Which share of Zr replaced by Hf gives ZrAl3 (I4/mmm) the wanted lattice parameter a

I want to know at which share of Zr replaced by Hf the lattice parameter a of ZrAl3 (I4/mmm) reaches 5.669 Å, within 0.001 Å. I answer this with PBE calculations in SIESTA. The available runs cover 0, 25, 50, 75 and 100 % and nothing in between.

The first run, at 25 %, gives 5.676 Å. Since the result is too high and one point gives no direction, I add a run at 50 %. It gives 5.669 Å. This result meets the target within the tolerance, and two runs were enough.